# Tuning the minimum direct gap of SiGeSn2O8 (P1) by biaxial strain in the (010) plane

The question was at which biaxial strain in the (010) plane the minimum direct gap of SiGeSn2O8 (P1) reaches 2.644 eV, within 0.001 eV. We answered it with PBEsol calculations in GPAW. Only the settings -1.6, -0.8, 0, +0.8 and +1.6 % were available for the runs.

Starting at 0 %, we obtained 2.630 eV. Too low. With only one point the direction was unclear, so we ran a second calculation at +0.8 %, which gave 2.600 eV.

Wrong direction. We switched to the other side with a run at -0.8 %, which gave 2.644 eV. It lay within the tolerance, and the search stopped there.